This search looks for the strain along [100] under uniaxial stress at which the mean nearest-neighbour distance of Hf3Ti2NbN6 (Amm2) equals 2.1571 Å, with a tolerance of 0.0007 Å. The calculations are done with PET-MAD-S 1.6 in UPET. Calculations are available only at 0, +1.5, +3 and +4.5 %.

Starting at 0 %, the calculation returns 2.1620 Å. A value too high at the extreme setting leaves settings on one side only. Of these, +3 % comes next. Its result is 2.1524 Å. A straight line through the last two runs reaches the target at about +1.5 %. The nearest available setting is +1.5 %, which gives 2.1571 Å. This is within the tolerance, and the search ends.